Sought: the share of Ta replaced by Nb at which Ta6Fe7 (R-3m) has a volume per atom of 14.050 Å³, within 0.002 Å³. Calculated with SevenNet-l3i5 in SevenNet. Calculations can be run at 0, 16.7, 50, 83.3 and 100 % only.

At 83.3 % the result is 14.220 Å³. Too high, with no direction known from one run. A second run at 50 % yields 14.124 Å³. By a straight line through the last two runs, the target lies near 24 %. At 16.7 %, the nearest available setting, the result is 14.050 Å³. With 14.050 Å³, the run at 16.7 % meets the target after three runs.